Locating the strain along a shortest lattice vector under uniaxial stress that yields a desired band gap for Mo2SeS3 (single layer)

We determine the strain along a shortest lattice vector under uniaxial stress at which Mo2SeS3 (single layer) attains a band gap of 1.52 eV to within 0.01 eV, using r2SCAN in VASP. Only the settings -1.5, -0.75, 0, +0.75 and +1.5 % are admissible for the calculations.

The first run, at 0 %, gives 1.65 eV. Too high, but a single point leaves the direction open, so a second run follows at +0.75 %. It yields 1.58 eV. From a straight line through the last two runs, the target lies near +1.39 %. Running at the nearest setting, +1.5 %, yields 1.52 eV. The result is close enough to the target of 1.52 eV, so no further runs are needed.